The biaxial strain in the (111) plane giving GeFe2O4 (spinel) a mean nearest-neighbour distance of 1.861 Å (within 0.001 Å) is sought. Each run uses r2SCAN in VASP. Runs are available only at -3, -2, -1 and 0 %.

The first calculation, at 0 %, gives 1.877 Å. −2 % was chosen next because stretching a crystal usually moves its atoms apart and the value so far is too high. It gives 1.867 Å. Estimate by straight line: −3.2 %. Next run at −3 %: 1.861 Å. This is within the tolerance around the target of 1.861 Å, so the search ends here after three runs.